We look for the biaxial strain in the (100) plane that brings the density of states near the Fermi level of YSi (Cmcm) to 0.571 states/eV per atom (tolerance 0.006 states/eV per atom), calculating with PBE in Quantum ESPRESSO 7.5. The available settings are -2.4, -1.2, 0, +1.2 and +2.4 %, and no others.

The first run, at 0 %, gives 0.533 states/eV per atom. That falls short of the target. A second run at +1.2 % should show the direction, and it gives 0.556 states/eV per atom. A straight line through the last two runs reaches the target at about +2.0 %. The nearest available setting is +2.4 %, which gives 0.587 states/eV per atom. No available setting hits 0.571 states/eV per atom. It lies between the results of the neighbouring settings +1.2 % and +2.4 %, and both miss the tolerance. Closest is +1.2 % at 0.556 states/eV per atom. By linear interpolation, the target would be reached at about +1.8 %.